Search over biaxial strain in the (001) plane for a target minimum direct gap in WMoO6 (Pmc2_1)

For WMoO6 (Pmc2_1), the goal is a minimum direct gap of 2.377 eV within 0.010 eV, and the biaxial strain in the (001) plane that gives it is sought through rev-vdW-DF2 calculations in Quantum ESPRESSO. The available settings were limited to 0, +0.5, +1 and +1.5 %.

A first run is made at +1.5 % and gives 2.511 eV.
A value above the target came from the very first run, which used an extreme setting. Only the settings on the opposite side are left, and +0.5 % is tried next, giving 2.372 eV.
With this value inside the tolerance, the search stops after two runs.
For exactly 2.377 eV, interpolation between the runs gives about +0.536 %.